Crystals of space group Immm: selection by density

The aim was to find which of 10 crystals of space group Immm had a density of 5.57 g/cm³, within 0.20 g/cm³. The density was calculated with PBE in VASP for one candidate at a time.

The following table gives the mean atomic mass of each candidate, which was known before the search began.

| candidate | mean atomic mass (u) |
|---|---|
| Mg2S | 26.89 |
| CdC2 | 45.48 |
| Sn | 118.71 |
| AlB2H2 | 10.12 |
| KNd2Sb3 | 115.48 |
| Al2O3 | 20.39 |
| Be2Si | 15.37 |
| Si2N | 23.39 |
| Be2Tl | 74.13 |
| BaZr2O3 | 61.30 |

Among crystals of space group Immm, a higher mean atomic mass had been found mostly to go with a higher density in earlier results. The search made use of this trend. Starting with Si2N, the calculation gave 2.08 g/cm³. Being too low, the result led to the choice of Be2Tl, a crystal with a higher mean atomic mass of 74.13 u, which yielded 7.40 g/cm³. A linear estimate based on the last two results gave a mean atomic mass of about 56.68 u. The candidate BaZr2O3, with 61.30 u, was closest and resulted in 6.84 g/cm³. By a linear estimate from the two latest results, the target corresponds to a mean atomic mass of about 32.20 u. The closest remaining candidate, Mg2S at 26.89 u, yielded 1.51 g/cm³. A straight line through the last two results put the target at a mean atomic mass of about 53.10 u. Of the candidates left, CdC2 came nearest, at 45.48 u, and it gave 5.45 g/cm³. This crystal matched the target of 5.57 g/cm³, and the search ended after five runs.